Which of the films that contain sulfur has the wanted electron affinity

Which of 10 films that contain sulfur has an electron affinity of 3.5 eV, within 0.1 eV? To find out, I calculated the electron affinity with PBEsol in Quantum ESPRESSO for one candidate after another.

The table below lists the band gap of each candidate, taken from earlier calculations.

| candidate | crystal structure | film | band gap (eV) |
|---|---|---|---|
| ZnCdSeS(11-20) | P3m1 | 8.0 Å | 1.9 |
| SnS2(001) | Fd-3m | 10.3 Å | 0.9 |
| BeCdSeS(11-20) | R3m | 3.9 Å | 2.8 |
| Sn2Pb3Se4S(11-20) | R3m | 8.5 Å | 0.8 |
| LiGaS2(11-20) | P3m1 | 7.6 Å | 2.0 |
| BaCSNCl(010) | P2_1/m | 6.9 Å | 3.8 |
| Zn3SeS2(11-20) | R3m | 5.8 Å | 2.5 |
| Cu4SO(110) | P-43m | 6.4 Å | 0.6 |
| InTlS2(11-20) | P6_3/mmc | 5.7 Å | 1.0 |
| Al2CS(11-20) | P3m1 | 5.2 Å | 0.8 |

The choice of candidates follows earlier results for films that contain sulfur: there, those whose band gap is larger mostly have an electron affinity that is smaller. For the first candidate, Sn2Pb3Se4S(11-20), I obtained 3.7 eV. The value lies above the target, so I went on to InTlS2(11-20), whose band gap is larger (1.0 eV). It gave 3.8 eV. The result for InTlS2(11-20) moved away from the target, against the rule of thumb, so the band gap is not all that counts here. I carried on with the search regardless. To bring the value down, I turned to a crystal with a larger band gap. That was ZnCdSeS(11-20), at 1.9 eV, which gave 4.0 eV. ZnCdSeS(11-20) did not follow the rule of thumb: its result moved away from the target. So the band gap is only part of the picture, and the search continued. To bring the value down, I turned to a crystal with a larger band gap. That was Zn3SeS2(11-20), at 2.5 eV, which gave 3.5 eV. This crystal is the one I was looking for, so the search ends here.